Calculations with PBEsol (Quantum ESPRESSO) were run on one candidate after the other to find which of 11 crystals that contain selenium has a minimum direct gap of 0.54 eV, with a tolerance of 0.08 eV.

Each candidate's mean atomic mass, known before the search, is shown below.

```
candidate             mean atomic mass (u)
Mg4TeSe3 (P-43m)                     57.72
Cd6Te5Se (P3m1)                     115.95
MgSe (NiAs type)                     51.64
Pb5Se3S2 (I4/mmm)                   133.70
Cd2SeS (Pmc2_1)                      83.96
Mg5Te4Se (I-4)                       71.09
CaLi4Se2I2 (P4/mmm)                  53.29
CsKMgSe2 (P-4m2)                     70.85
MgCd2Se3 (Imm2)                      81.01
Na2Se (antifluorite)                 41.65
Pb7TeSe6 (C2/m)                     146.56
```

Since, for crystals that contain selenium, a higher mean atomic mass has mostly been found together with a smaller minimum direct gap, this trend served as a guide for the choice.

Calculation starts with Na2Se, which gives 1.99 eV.

As the value is above the target, Cd2SeS is chosen next for its higher mean atomic mass of 83.96 u, and it gives 0.73 eV.

The value lies above the target. The search therefore moves to Cd6Te5Se, whose mean atomic mass of 115.95 u is higher, and obtains 0.37 eV.

No crystal meeting the criterion was found. Taken together, the computed results and the search rule place the required mean atomic mass between 83.96 u and 115.95 u, and none of the candidates not yet computed lies in this window. The nearest value obtained was 0.37 eV, for Cd6Te5Se.